This brief seeks the strain along [010] under uniaxial stress that brings the Fermi velocity of TiW (Cmmm) to 4.14 ×10⁵ m/s within 0.01 ×10⁵ m/s, using PBEsol in VASP. The choice of setting is confined to -3, -1.5, 0, +1.5 and +3 %.

At -3 %, the first result is 4.07 ×10⁵ m/s. The first run used a setting at one end of the available range, and its value was too low. Only settings on one side therefore remain, and the next is -1.5 %, which gives 4.11 ×10⁵ m/s. The straight line through the two most recent runs meets the target at about -0.4 %. At 0 %, the nearest setting, the result is 4.15 ×10⁵ m/s. That is close enough to 4.14 ×10⁵ m/s, and the search finishes here.